The pressure required for the mean nearest-neighbour distance of IrRu6 (P-3m1) to reach 2.677 Å, within a tolerance of 0.001 Å, is located by a series of GFN1-xTB runs in tblite. Calculations were restricted to 0, 1.5, 3 and 6 GPa.

The first run, at 6 GPa, gives 2.663 Å.

The current value was too low. Given that pressure usually brings the atoms closer together, a run at 1.5 GPa was carried out, and 2.677 Å was found. The result falls within the tolerance, and the search was terminated at this point.